## Which of the crystals of four elements has the wanted effective hole mass

Here is a search problem. Which of these 11 crystals of four elements has an effective hole mass of 0.280 mₑ to within 0.050 mₑ? We answer it with Quantum ESPRESSO at the PBE+D3(BJ) level, one candidate after another.

Earlier calculations give the band gap for each candidate, as listed here.

\begin{tabular}{lrr}
\hline
candidate & structure & band gap (eV) \\
\hline
Al2B2PN3 & Pmm2 & 0.99 \\
Al2Se2BrCl & Pmm2 & 1.22 \\
CdHgI2Br2 & Pmm2 & 1.40 \\
Al8Te2Se3S3 & P3m1 & 0.42 \\
ZnCdBr2Cl2 & Cm & 3.07 \\
NaAuICl & Pmm2 & 0.83 \\
AlIn2B3N6 & P-6 & 2.05 \\
InB5Sb3N3 & C2 & 0.45 \\
Li2Be2SbAs & P-6m2 & 0.88 \\
LiS2ClO2 & Imm2 & 1.94 \\
AuBiH4O4 & P2/m & 2.21 \\
\hline
\end{tabular}

For crystals of four elements, earlier results show the band gap and the effective hole mass mostly rising together, so a larger band gap suggests a larger effective hole mass. That guides our choice.

Starting with Al2B2PN3, we get 1.189 mₑ.

That's above the target. Next is Al8Te2Se3S3, whose band gap is smaller at 0.42 eV, and it gives 0.312 mₑ.

So this crystal is the one we were looking for.